### Search over biaxial strain in the (001) plane for a target mean nearest-neighbour distance of GeSn2C (P-4m2)

I wanted to find the biaxial strain in the (001) plane at which the mean nearest-neighbour distance of GeSn2C (P-4m2) reaches 2.381 Å, within 0.002 Å, using r2SCAN calculations in GPAW 26.7.0. Only the settings -2, -1, 0, +1 and +2 % are open to me for calculations.

Starting point: 0 %, result 2.359 Å.

At this point the result is too low. I know that stretching a crystal usually moves its atoms apart, so the next setting to try is +1 %. It gave 2.369 Å.

A straight line through the last two runs reaches the target at about +2.2 %. The nearest available setting is +2 %, which gave 2.380 Å.

The result lies within the tolerance of the target, so no further runs are needed.